Search over pressure for the density of Ge8Se5S3 (C2/m)

At which pressure does Ge8Se5S3 (C2/m) have a density of 5.20 g/cm³, within 0.01 g/cm³? To be answered by PBE calculations in GPAW 26.7.0. Runs are available only at 0, 0.5, 1 and 1.5 GPa.

The first calculation, at 0 GPa, gives 5.16 g/cm³.

The result is too low, and pressure raises the density. That points to 0.5 GPa, which was run next and gives 5.20 g/cm³. The result is close enough to 5.20 g/cm³. Search ends.